This search asks which of 12 crystals that contain antimony has a shear modulus of 54.27 GPa to within 4.00 GPa. Candidates are calculated one by one with PBEsol, using the unnamed code.

The volume per atom of each candidate is known from previous calculations and is given in the table.

```
candidate          volume per atom (Å³)
B5SbAs3P (R3m)                   13.979
Al3Ga2InSb6 (Pm)                 29.805
AlB2Sb3 (C222_1)                 21.247
Ga5SbAs4 (Imm2)                  23.754
GaInSb2 (C222)                   24.817
AlGaIn2Sb4 (R3m)                 31.694
ZnAlSbSe (R3m)                   25.858
AlGa5SbAs5 (P3m1)                23.661
BSbO4 (I4_1/amd)                  9.101
GaIn2Sb3 (I-4m2)                 32.540
Ga7Sb6As (R3m)                   27.696
MnCoSb4 (P2/m)                   20.198
```

In earlier results for crystals that contain antimony, a larger volume per atom usually came with a lower shear modulus. The search makes use of this.

For B5SbAs3P, the first candidate, the shear modulus is 120.30 GPa. Since the value is too high, we move to Ga7Sb6As, which has a larger volume per atom (27.696 Å³). The result is 31.76 GPa. A straight line through the last two points reaches the target at a volume per atom near 24.209 Å³. The best match left is Ga5SbAs4, with a volume per atom of 23.754 Å³, which gives 39.94 GPa. Since the value is too low, we move to AlB2Sb3, which has a smaller volume per atom (21.247 Å³). The result is 54.11 GPa. This crystal meets the target of 54.27 GPa, so the search stops after four runs.